The task is to find which of 13 films that contain magnesium has a minimum direct gap of 0.7 eV, within 0.1 eV. The minimum direct gap is calculated for one candidate at a time with HSE06 in the unnamed code. The table below lists the mean nearest-neighbour distance of each candidate, taken from earlier calculations.

| candidate | crystal structure | film | mean nearest-neighbour distance (Å) |
|---|---|---|---|
| MgCN2(11-20) | P6_3/mmc | 4.9 Å | 1.43 |
| Mg2V2O7(110) | C2/m | 15.1 Å | 1.76 |
| Ba2MgAs2(100) | Cmc2_1 | 6.8 Å | 2.85 |
| Mg2CdSeS2(010) | Cmc2_1 | 7.1 Å | 2.42 |
| La2MgHfO6(11-20) | R-3 | 5.7 Å | 2.06 |
| MgZnTe2(110) | I-42d | 11.1 Å | 2.66 |
| Mg2C(111) | antifluorite | 15.7 Å | 2.34 |
| Mg2ZnCd2S5(100) | Imm2 | 6.0 Å | 2.40 |
| BaMgF4(010) | Cmc2_1 | 21.9 Å | 2.08 |
| Mg2ZnSe2S(100) | Cmc2_1 | 18.5 Å | 2.43 |
| Mg2Zn2HgSe5(100) | I-4m2 | 8.3 Å | 2.48 |
| Mg2AlAgS4(100) | I-42m | 14.2 Å | 2.31 |
| Mg6Se5S(010) | C2/m | 17.2 Å | 2.63 |

The selection relies on a trend seen in earlier results for films that contain magnesium: a larger mean nearest-neighbour distance mostly accompanies a smaller minimum direct gap.

1. The first calculation, for Mg2AlAgS4(100), gives 2.6 eV.
2. With the value too high, the next choice is Mg6Se5S(010), whose mean nearest-neighbour distance of 2.63 Å is larger. The calculation gives 2.1 eV.
3. The result is too high. The next candidate therefore has a larger mean nearest-neighbour distance: Ba2MgAs2(100), at 2.85 Å, which gives 0.7 eV.

The value is within the tolerance of the target, so this is the crystal that was looked for, and three runs were needed.